### Finding the share of Hf replaced by Zr that gives Hf4CN3 (R-3m) a target lattice parameter c

The aim is to find the share of Hf replaced by Zr at which Hf4CN3 (R-3m) has a lattice parameter c of 10.691 Å (tolerance 0.007 Å). Calculations were run with PET-OMAD-S in UPET. The available settings are limited to 0, 37.5, 62.5, 87.5 and 100 %.

The first run, at 0 %, gives 10.603 Å.

An undershoot at the very first run, which used the outermost setting, leaves a single direction open. Moving one step in that direction, to 62.5 %, gives 10.689 Å.

The value is accepted, being within the tolerance, and the search ends.